# A target maximum zone-centre phonon frequency without LO shift sought within crystals that contain strontium

From a set of 10 crystals that contain strontium, a crystal with a maximum zone-centre phonon frequency without LO shift of 254 cm⁻¹ (tolerance 20 cm⁻¹) is sought. The calculations are carried out with PET-OMat-S in UPET 0.3.1, for one candidate at a time. For each candidate, the mean nearest-neighbour distance is available from earlier work and appears in the table below.

<table>
<tr><th>candidate</th><th>structure</th><th>mean nearest-neighbour distance (Å)</th></tr>
<tr><td>SrLiAs</td><td>P-6m2</td><td>2.81</td></tr>
<tr><td>Sr3TiMoO7</td><td>I4mm</td><td>2.14</td></tr>
<tr><td>Sr2Al2GaGe</td><td>Pmm2</td><td>2.83</td></tr>
<tr><td>Sr2ZnOsO6</td><td>P4/mmm</td><td>2.11</td></tr>
<tr><td>SrNiCO2</td><td>P4/mmm</td><td>2.10</td></tr>
<tr><td>SrLaNi2S6</td><td>Fm-3m</td><td>2.47</td></tr>
<tr><td>SrAg2S2</td><td>I4_1/amd</td><td>2.51</td></tr>
<tr><td>SrZnO2</td><td>P4/mmm</td><td>2.20</td></tr>
<tr><td>Sr2SiCO6</td><td>R32</td><td>1.66</td></tr>
<tr><td>SrZn3Ga</td><td>I4mm</td><td>2.75</td></tr>
</table>

The search is guided by earlier results for crystals that contain strontium: in these, a larger mean nearest-neighbour distance is mostly accompanied by a lower maximum zone-centre phonon frequency without LO shift.

SrZnO2 is taken as the starting candidate, and its maximum zone-centre phonon frequency without LO shift is found to be 458 cm⁻¹.

Too high, so SrLaNi2S6 is tried next, with a larger mean nearest-neighbour distance of 2.47 Å. Its result is 379 cm⁻¹.

That is too high, so the next candidate has a larger mean nearest-neighbour distance: SrZn3Ga, at 2.75 Å. It gives 170 cm⁻¹.

From the last two results, a linear estimate suggests a mean nearest-neighbour distance of about 2.64 Å. The nearest candidate still available is SrAg2S2, with a mean nearest-neighbour distance of 2.51 Å. It returns 329 cm⁻¹.

After four runs, the search is closed without a result. The rule used to select candidates, taken together with the values already computed, places the required mean nearest-neighbour distance between 2.51 Å and 2.75 Å. No untried candidate lies in this range. Of the crystals examined, SrAg2S2 came nearest, with 329 cm⁻¹.